The aim is to find, among 10 crystals that contain aluminium, a crystal whose minimum direct gap is 1.305 eV to within 0.100 eV. Candidates were calculated one after another using HSE06@PBE in GPAW 26.7.0. All calculations start from structures relaxed with PBEsol.

Each candidate is listed below together with its known mean atomic mass.

| candidate | structure | mean atomic mass (u) |
|---|---|---|
| AlGaIn4P6 | P3m1 | 61.82 |
| Al5InSb6 | P3m1 | 81.69 |
| AlGa7N8 | P3m1 | 39.19 |
| AlIn4As2P3 | Cm | 72.90 |
| AlIn3As4 | P-4m2 | 83.89 |
| Al2MoO6 | P-31m | 27.32 |
| La3Al3N2O6 | Cm | 44.41 |
| AlB3P2N2 | P3m1 | 18.67 |
| MgAl2O4 | Cmcm | 20.32 |
| AlTlAsP | R3m | 84.31 |

The selection is guided by earlier results for crystals that contain aluminium: in these, a higher mean atomic mass mostly goes with a smaller minimum direct gap.

The first candidate is AlIn3As4, whose minimum direct gap comes out as 0.799 eV. To raise the result, a candidate with a lower mean atomic mass is needed. Al5InSb6, at 81.69 u, gives 1.194 eV. The value lies below the target. AlIn4As2P3, whose mean atomic mass is lower at 72.90 u, is therefore calculated next and gives 1.315 eV. The result falls within the tolerance, so this crystal is the one that was looked for, and the search ends after three runs.